Goal: among 12 crystals of space group R-3m, a crystal with an elastic constant C13 of 98.05 GPa (within 3.00 GPa). Each candidate was run singly with LDA in CP2K 2026.2. Values of volume per atom from earlier calculations, one per candidate:

| candidate | volume per atom (Å³) |
|---|---|
| GaAlN2 | 8.670 |
| Ti2CO | 9.499 |
| InAlN2 | 10.241 |
| In2SbP | 23.384 |
| Y2Se3 | 26.458 |
| Sb2S3 | 22.739 |
| La2Se3 | 31.322 |
| SiGe | 20.602 |
| La2GeBr2 | 31.561 |
| Sc2Se3 | 22.625 |
| Sn2TeS | 26.578 |
| ScAlN2 | 9.483 |

Previous results for crystals of space group R-3m had shown that the elastic constant C13 was mostly lower where the volume per atom was larger. This was used to pick candidates.

Run 1 was on Y2Se3. The elastic constant C13 came to 14.52 GPa. Too low, so a crystal with a smaller volume per atom was taken next: InAlN2 (volume per atom 10.241 Å³). It gave 96.73 GPa. The value fell within the tolerance, so the search ended with this crystal.